Searching crystals of two elements for a target density

The task is to find which of 14 crystals of two elements has a density of 4.111 g/cm³, within 0.300 g/cm³. We calculate the density for one candidate at a time with PBE+D3(BJ) in GPAW 26.7.0.

Before starting, here is the mean atomic mass of every candidate, taken as known.

| candidate | structure | mean atomic mass (u) |
|---|---|---|
| Al3Cu | P4/mmm | 36.12 |
| LuAg | CsCl type | 141.42 |
| HgSe | zinc blende | 139.78 |
| WN | I4/mmm | 98.92 |
| SiC | rock salt | 20.05 |
| ScCl3 | R-3 | 37.83 |
| ZnCl2 | R-3m | 45.43 |
| NiTe2 | CdI2 type | 104.63 |
| CO2 | P4_32_12 | 14.67 |
| SeS3 | P3_121 | 43.79 |
| Bi2S3 | R-3m | 102.83 |
| PdAs2 | I4/mmm | 85.42 |
| ZrSe2 | P6_3/mmc | 83.06 |
| InAg | WC type | 111.34 |

Earlier results for crystals of two elements show that those with a higher mean atomic mass mostly have a higher density. We use this to guide the choice.

The first candidate is HgSe, and its density comes out as 7.852 g/cm³.

Since the result is too high, the next candidate should have a lower mean atomic mass. We take WN (98.92 u) and get 14.059 g/cm³.

The result for WN breaks the rule of thumb, a reminder that the mean atomic mass is not the only factor. The search continues. To bring the result down, we choose CO2, whose mean atomic mass of 14.67 u is lower. Its result is 3.184 g/cm³.

A straight line through the last two results puts the target at a mean atomic mass of about 21.85 u. Among the remaining candidates, SiC comes nearest (20.05 u), and it gives 4.079 g/cm³.

Its value is close enough to 4.111 g/cm³, which makes it the crystal we wanted. The search took four runs.